The task is to find the strain along [0001] under uniaxial stress at which the uniaxial stress of NiSb (NiAs type) reaches -4.44 GPa, within 0.40 GPa. PBEsol calculations in VASP provide the answer. The available runs cover -3, -1.5, +1.5 and +3 % and no settings in between.

The search begins at -1.5 %, which gives -2.26 GPa. The current result is too high, and more stretching needs more tensile stress. The search therefore tries -3 % next and obtains -4.72 GPa. This is close enough to -4.44 GPa to meet the tolerance, so no further runs follow.